# The transverse speed of sound across crystals that contain zinc: finding a match to a target

Among 10 crystals that contain zinc, we look for one with a transverse speed of sound of 1.578 km/s, within 0.060 km/s. Each candidate is calculated in turn, using SevenNet-0 in SevenNet.

The mean nearest-neighbour distance of each candidate is known from earlier calculations and is listed below.

| candidate | structure | mean nearest-neighbour distance (Å) |
|---|---|---|
| ZnSnTeSe | R3m | 2.7288 |
| ZnSiN2 | P-6m2 | 1.9676 |
| ZnCd2HgS4 | P1 | 2.4715 |
| MgZnSeS | P3m1 | 2.4239 |
| ZnS | zinc blende | 2.3604 |
| CaZn2CdO4 | Pm | 2.0596 |
| MgZnGe2O6 | Cm | 1.8217 |
| Zn5Co3Ru2 | P-6m2 | 2.5909 |
| MgZnGa4O8 | F-43m | 2.0044 |
| MgZnCu2O4 | P3m1 | 1.9730 |

For crystals that contain zinc, previous results suggest that the transverse speed of sound is mostly lower where the mean nearest-neighbour distance is larger. The choice is guided by this.

We start with MgZnSeS, whose transverse speed of sound comes out as 2.436 km/s. The value exceeds the target, so we turn to a crystal with a larger mean nearest-neighbour distance. For ZnSnTeSe, at 2.7288 Å, the result is 1.576 km/s. This is the crystal we were looking for, and the search ends here.